### Target mean nearest-neighbour distance of MoB2 (P6_3/mmc) and the corresponding pressure

We require the pressure that brings the mean nearest-neighbour distance of MoB2 (P6_3/mmc) to 1.9145 Å (tolerance 0.0020 Å). Runs were made with UPET at the PET-OMAD-S level. For this study, calculations are possible at 0, 4, 8 and 16 GPa and at no other setting.

Starting at 0 GPa, the value obtained is 1.9301 Å. It is known that pressure usually brings the atoms closer together. As the present value is too high, the next run uses 4 GPa, which returns 1.9218 Å. A straight line through the last two runs reaches the target at about 7.5 GPa. The nearest available setting is 8 GPa, which gives 1.9141 Å. That is close enough to the target, and the search stops at this point.